**Which of the lead-doped crystals meets a substitution energy target**

Target substitution energy 1.8 eV, tolerance 0.3 eV, among 10 lead-doped crystals. Calculations one candidate at a time, PBEsol in the unnamed plane-wave code. Known distance to the site's neighbours per candidate, taken from previous calculations:

```
candidate  crystal structure                      defect  mean distance to neighbours (Å)
In4Te3                  R-3m  Pb-doped, cell of 28 atoms                            3.182
Ba3MoO6                 C2/m  Pb-doped, cell of 40 atoms                            2.497
Ta2VC3                  Immm  Pb-doped, cell of 30 atoms                            2.308
CuInS2                 P-4m2  Pb-doped, cell of 32 atoms                            2.697
WMo2                    C2/m  Pb-doped, cell of 36 atoms                            2.812
Y2O3                    Ia-3  Pb-doped, cell of 40 atoms                            2.364
Y5Si3               P6_3/mcm  Pb-doped, cell of 32 atoms                            3.246
Zr5HfN6                  P-1  Pb-doped, cell of 24 atoms                            2.460
Ti2O3                   R-3c  Pb-doped, cell of 40 atoms                            2.389
GaPt5P                P4/mmm  Pb-doped, cell of 28 atoms                            2.868
```

For lead-doped crystals, distance to the site's neighbours and substitution energy have mostly moved in opposite directions in earlier results: a larger distance to the site's neighbours, a lower substitution energy. Candidates are picked accordingly. First run on Pb-doped Y2O3: 7.3 eV. Since the value is above the target, Pb-doped GaPt5P follows, with its larger distance to the site's neighbours of 2.868 Å. It gives 1.8 eV. This crystal meets the target within tolerance, found after two runs. End of search.